### Search over biaxial strain in the (0001) plane for a target maximum zone-centre phonon frequency without LO shift in SiO2 (P3_221)

Calculations with PBEsol in VASP were used to determine at which biaxial strain in the (0001) plane the maximum zone-centre phonon frequency without LO shift of SiO2 (P3_221) comes to 1143.2 cm⁻¹, within 0.4 cm⁻¹. Runs are available at -1, 0, +1 and +2 % and at no other settings, which means the setting in question can only be one of these.

Starting at 0 %, the calculation gives 1140.3 cm⁻¹. This is too low, and since one run alone does not show which way to go, a second run is made at +1 %, giving 1143.3 cm⁻¹. This lies within the tolerance, so the search ends here after two runs. An interpolation between the runs places the exact value of 1143.2 cm⁻¹ at roughly +0.97 %.